For SnO2 (rutile), we look for the biaxial strain in the (100) plane giving a band gap of 1.760 eV, accepting results within 0.030 eV. The calculations use r2SCAN-L in VASP. Runs are possible at -3.6, -2.4, -1.2 and 0 % and at no other setting.

The search begins with a run at 0 %. The result is 1.238 eV.

With the first run at the limit of the range giving too low a value, the remaining settings all lie on one side of it. Of these, -2.4 % is taken next. The result is 1.555 eV.

Drawing a straight line through the two most recent points suggests about -4.0 %. The closest setting that can be used is -3.6 %, yielding 1.763 eV.

As this falls within the tolerance, the search is complete after three runs.

The following table records each of the runs in turn, from first to last.

| strain (%) | band gap (eV) |
|---|---|
| 0 | 1.238 |
| -2.4 | 1.555 |
| -3.6 | 1.763 |